# Tuning the mean nearest-neighbour distance of Al4As3P (P-43m) by strain along [001] under uniaxial stress

Calculations with GFN1-xTB, performed in tblite 0.8.0, are used to determine the strain along [001] under uniaxial stress at which Al4As3P (P-43m) attains a mean nearest-neighbour distance of 2.3931 Å, within 0.0004 Å. Calculations can be carried out only at the following settings: -2, -1, 0, +1 and +2 %.

A first calculation at 0 % gives a value of 2.3884 Å.

At this stage the result was too low. It is known that stretching a crystal usually moves its atoms apart. Accordingly, the search moved to +2 %, where the calculated value was 2.3931 Å.

This satisfies the tolerance. In total the search comprised two runs.